We searched for the share of Si replaced by Ge that brings the lattice parameter a of Si5SnN8 (Pm) to 7.73 Å within 0.02 Å, calculating each setting with HSE06 in the unnamed code. The available runs are restricted to 0, 40, 60, 80 and 100 %, and intermediate settings were not computed.

We started at 80 %, which gives 8.01 Å. As the result is too high and the direction is not yet known, a second run at 60 % followed, giving 7.96 Å.

The change was in the right direction but too small, and the next run, at 40 %, goes further. It gives 7.88 Å. A straight line through the last two runs reaches the target at about 3 %. The nearest available setting is 0 %, which gives 7.72 Å. The result falls within the tolerance, so no further runs are needed. In total the search took four runs.